### Reaching a target volume per atom in SnSeS (C2/m) by adjusting the strain along [010] under uniaxial stress

The question is at which strain along [010] under uniaxial stress the volume per atom of SnSeS (C2/m) reaches 23.995 Å³, within 0.020 Å³. Calculations with PBE+D3(BJ) in GPAW are used to answer it. The accessible settings are limited to -2, -1, 0, +1 and +2 %.

A first run at 0 % gives 24.086 Å³. So far the value is too high. The relevant fact is that stretching a crystal usually gives it more volume. Accordingly, -1 % is tried next. Its result is 23.989 Å³. This lies within the tolerance of the target, and the search ends.